Searching among crystals of space group Fddd for a chosen density

Which of 13 crystals of space group Fddd has a density of 5.7 g/cm³, within 0.2 g/cm³? To answer this, the density of one candidate after another is calculated with MACE-MPA-0 in MACE 0.3.16. The following table lists the candidates together with their known mean atomic mass.

| candidate | mean atomic mass (u) |
|---|---|
| In2Ru | 110.24 |
| Cs2MnSnTe4 | 118.73 |
| Na2SO4 | 20.29 |
| YHO | 35.30 |
| Na2SeO4 | 26.99 |
| TiGe2 | 64.38 |
| ZrSi2 | 49.13 |
| Al2Ru | 51.68 |
| HfSi2 | 78.22 |
| MnSn2 | 97.45 |
| LaHO | 51.97 |
| TiSi2 | 34.68 |
| CaMn2O4 | 30.56 |

In earlier results for crystals of space group Fddd, candidates with a higher mean atomic mass have mostly had a higher density. This is used here to narrow the choice.

The first calculation, for HfSi2, yields a density of 8.1 g/cm³. As the result exceeds the target, we turn to a crystal with a lower mean atomic mass, namely TiSi2 (34.68 u), which yields 4.1 g/cm³. A straight line through the last two results puts the target at a mean atomic mass of about 52.10 u. Of the candidates left, LaHO (51.97 u) comes nearest, and it gave 5.0 g/cm³. A straight line through the last two results puts the target at a mean atomic mass of about 65.42 u. Of the crystals left, TiGe2 comes nearest (64.38 u), and it gives 6.7 g/cm³. In total the search used four runs. By the results obtained and the rule that steered the choice of candidates, the crystal being sought should have a mean atomic mass somewhere between 51.97 u and 64.38 u. Since none of the remaining candidates lies in this range, the search ends without finding one. Among the results, LaHO came closest with 5.0 g/cm³.